Tuning the volume per atom of Si4Ge7Sn3 (R3m) by biaxial strain in the (0001) plane

At which biaxial strain in the (0001) plane does the volume per atom of Si4Ge7Sn3 (R3m) come to 25.612 Å³, within 0.030 Å³? We answer this with PBE calculations in VASP. Runs are available at 0, +0.5, +1 and +1.5 % and at no other setting.

At 0 %, the first calculation yields 25.218 Å³. With the value too low, the study turns to the side that the physics favours, because stretching a crystal usually gives it more volume. It runs +0.5 % and obtains 25.422 Å³. Drawing a straight line through the last two results places the target near +0.97 %. We take +1 %, the nearest setting we can use, and obtain 25.627 Å³. This falls inside the tolerance, and no further run is needed.